The goal is to find, among 12 crystals that contain arsenic, one with an elastic constant C13 of 108.0 GPa to within 2.0 GPa. We compute the elastic constant C13 candidate by candidate, using MACE-MPA-0 in MACE 0.3.16. From earlier calculations we already know the mean nearest-neighbour distance of each candidate:

```
candidate	structure	mean nearest-neighbour distance (Å)
In4CdAs4Te	R3m	2.698
MgBe2As2	P-3m1	2.410
EuCd2SbAs	P-3m1	2.898
Ba2NbAsO6	P4/mmm	2.201
MgGeAsN	P3m1	2.071
Ga3AsP2	P3m1	2.397
Al5InAsN5	P3m1	1.944
Al6As2C3	R-3m	2.110
ZnBeSi2As4	I-42m	2.317
Ga2AsP	R-3m	2.584
Li2AlAuAs2	R3m	2.534
Cd2AsI	P-6m2	2.958
```

Here is what guides the choice: among crystals that contain arsenic, a larger mean nearest-neighbour distance mostly goes with a lower elastic constant C13, going by earlier results. Our first calculation is for Ba2NbAsO6, which comes to 75.6 GPa. Below the target. Next is Al5InAsN5, whose mean nearest-neighbour distance is smaller at 1.944 Å, giving 107.6 GPa. This is the crystal that meets 108.0 GPa, and we stop.